We want to find the biaxial strain in the (001) plane at which CoNiSi2 (Pmc2_1) has a density of 6.22 g/cm³, within 0.01 g/cm³. The runs are done with PET-OMat-S in UPET. Keep in mind that calculations are available only at -2.4, -1.6, -0.8 and 0 %, so the answer has to be one of these settings.

The calculation at 0 % comes out at 6.05 g/cm³. So far the result is too low. Recall that stretching a crystal usually lowers its density. Following that, we try −0.8 % next and obtain 6.11 g/cm³. A straight line through the last two runs reaches the target at about −2.27 %. The nearest available setting is −2.4 %, which gives 6.22 g/cm³. At −2.4 % we obtain 6.22 g/cm³, which is close enough to 6.22 g/cm³. The search took three runs.